## Which of the single layers that contain selenium has the wanted energy above the bulk

We search 11 single layers that contain selenium for one with an energy above the bulk of 0.54 J/m², within 0.01 J/m². One candidate at a time is calculated with PBE+D3(BJ) in VASP. The following table gives the mean nearest-neighbour distance of the candidates, taken from earlier calculations.

| candidate | mean nearest-neighbour distance (Å) |
|---|---|
| ZrHfTi2Se8 | 2.59 |
| HgPbTeSe | 2.81 |
| Ta2PdSe6 | 2.53 |
| HfSn3Se8 | 2.71 |
| HfSnSe4 | 2.69 |
| Pt5Se8S2 | 2.47 |
| Hf2TaSeS5 | 2.51 |
| TaSnSe2S2 | 2.56 |
| W2SeS3 | 2.43 |
| In6Te3Se2S | 2.72 |
| GeSnSb4Se8 | 2.77 |

The choice is guided by earlier results for single layers that contain selenium. In these, the crystals with a larger mean nearest-neighbour distance mostly have a lower energy above the bulk. First, GeSnSb4Se8 is calculated. The result is an energy above the bulk of 0.44 J/m². Too low. Following the rule of thumb, we pick ZrHfTi2Se8, with a smaller mean nearest-neighbour distance of 2.59 Å. The result is 0.49 J/m². The value is short of the target, so a crystal with a smaller mean nearest-neighbour distance comes next. For Ta2PdSe6, with 2.53 Å, the result is 0.53 J/m². The value is within the tolerance. This crystal is therefore the one sought, and the search ends after three runs.